A target mean nearest-neighbour distance among crystals that contain ruthenium

Below, 12 crystals that contain ruthenium are examined one at a time until one has a mean nearest-neighbour distance within 0.030 Å of 2.431 Å. Each mean nearest-neighbour distance is calculated with SevenNet-l3i5 in SevenNet.

For all candidates the mean atomic mass is already known. It is listed here.

| candidate | structure | mean atomic mass (u) |
|---|---|---|
| RuGe3O8 | Immm | 37.2 |
| Co2NiRuSi8 | R3m | 41.9 |
| Ru2MoB4 | Immm | 48.8 |
| Ru4GeC3 | R3m | 64.1 |
| Mn3FeRu2As3 | Amm2 | 72.0 |
| Al3NiRu | I4mm | 48.1 |
| CuRu3 | P4/mmm | 91.7 |
| PdRu3Si2Ge2 | Pm | 76.4 |
| ZnRu2Ge | P4/mmm | 85.0 |
| ZnFe2Ru | Heusler | 69.5 |
| PdRu4Si | P-6m2 | 89.8 |
| TiTaCo2Ru2 | Imm2 | 91.5 |

We rely on a trend seen in earlier results for crystals that contain ruthenium. Those with a higher mean atomic mass mostly have a larger mean nearest-neighbour distance.

The first candidate is Co2NiRuSi8, whose mean nearest-neighbour distance comes out at 2.308 Å. Since the value falls short of the target, Ru2MoB4 was taken next because of its higher mean atomic mass of 48.8 u. The result is 2.018 Å. Ru2MoB4 moves the result away from the target, against what its mean atomic mass would suggest. The search continues with this in mind. Since the value falls short of the target, PdRu3Si2Ge2 was taken next because of its higher mean atomic mass of 76.4 u. The result is 2.451 Å. This is the crystal we were looking for, and the search ends here.